### Determining the strain along [111] under uniaxial stress that yields a target density in CdTe (zinc blende)

At which strain along [111] under uniaxial stress does the density of CdTe (zinc blende) come to 5.865 g/cm³, within a tolerance of 0.006 g/cm³? Calculations with Stillinger-Weber, carried out in LAMMPS 22 Jul 2025, are used to answer this. Runs were possible at -3, -2, -1 and 0 % only, and the discussion below is confined to these settings.

As a starting point, the calculation at 0 % gives 5.788 g/cm³. At -1 %, the calculation gives 5.818 g/cm³. This setting was selected because the preceding value was too low and because stretching a crystal usually lowers its density. Drawing a straight line through the two most recent results, the target would be met at approximately -2.6 %. The calculation is therefore made at -3 %, the nearest available setting, and gives 5.877 g/cm³. The target therefore lies between the results at -3 % and -1 %, so the next calculation is made at -2 %, between these two settings. It gives 5.847 g/cm³. Although the target of 5.865 g/cm³ falls between the results obtained for -3 % and -2 %, which are neighbouring settings, neither result lies within the tolerance. Of the two, -3 % comes closest, giving 5.877 g/cm³. A straight line drawn between the two results would meet the target at roughly -2.6 %.